Goal: a mean nearest-neighbour distance of 1.9792 Å for MnInO3 (P6_3/mmc), within 0.0004 Å, by tuning the biaxial strain in the (0001) plane. Calculations: PBEsol in GPAW 26.7.0. My runs have to be done at one of -2.4, -1.6, -0.8 and 0 %.

First setting tried: 0 %. Result: 1.9805 Å.

So far the result is too high. I know that stretching a crystal usually moves its atoms apart, so the next setting to try was -0.8 %. It gave 1.9794 Å. Close enough to 1.9792 Å. Search done.